## Finding the biaxial strain in the (001) plane that gives AlGa2As3 (Imm2) a wanted strain normal to the plane

Here we search for the biaxial strain in the (001) plane that gives AlGa2As3 (Imm2) a strain normal to the plane of -1.292 %, within 0.200 %, using PBEsol in VASP 6.6.1. Keep in mind that runs can be done at -2, -1, +1 and +2 % and nowhere in between.

The first run, at +2 %, gives -1.907 %.

The value is too low. Since a crystal that is stretched in a plane usually gets thinner across it, the next setting to try is +1 %, which gives -0.947 %.

No setting hits the target. The neighbours +1 % and +2 % give results on either side of -1.292 %, but neither is within the tolerance. The closer one is +1 %, with -0.947 %. A straight line between the two reaches -1.292 % at about +1.4 %.